Search of crystals that contain titanium for a wanted c-axis phonon-limited resistivity at 300 K

Here the task is to pick, out of 12 crystals that contain titanium, one whose c-axis phonon-limited resistivity at 300 K is 17.1 μΩ cm, within 2.0 μΩ cm. Each candidate is run separately with r2SCAN in the unnamed plane-wave code. Earlier calculations give the Fermi velocity of every candidate, listed below.

| candidate | structure | mean Fermi velocity (×10⁵ m/s) |
|---|---|---|
| ZrTiN2 | P4/mmm | 7.4 |
| TiGa2Ag | P-6m2 | 3.9 |
| ZrTiC | R3m | 3.2 |
| TiTaAl2 | P4/mmm | 4.5 |
| TiNbAl2 | I4/mmm | 4.3 |
| TiVCN | R3m | 4.3 |
| TiTaC2 | P-4m2 | 5.8 |
| HfTiN2 | P-6m2 | 5.0 |
| TiNbC2 | R-3m | 6.5 |
| Ti2AlMo | P4/mmm | 3.8 |
| Ti2CN | P-6m2 | 4.6 |
| Ti2CuMo | P4/mmm | 3.4 |

For crystals that contain titanium, earlier results suggest that a higher Fermi velocity usually comes with a lower c-axis phonon-limited resistivity at 300 K, so the choice follows that trend. The first candidate is HfTiN2, and its c-axis phonon-limited resistivity at 300 K comes out as 14.6 μΩ cm. The value falls short, so the choice falls on Ti2CN, which has a lower Fermi velocity of 4.6 ×10⁵ m/s. It gives 9.8 μΩ cm. Here Ti2CN breaks the rule of thumb, moving away from the target, so more than Fermi velocity matters. Since the result is below the target, I picked TiNbAl2, with a lower Fermi velocity of 4.3 ×10⁵ m/s, and got 21.1 μΩ cm. A straight line through the last two results puts the target at a Fermi velocity of about 4.4 ×10⁵ m/s. Of those left, TiTaAl2 comes nearest (4.5 ×10⁵ m/s), and it gives 16.0 μΩ cm. This crystal matches 17.1 μΩ cm within tolerance, which ends the search.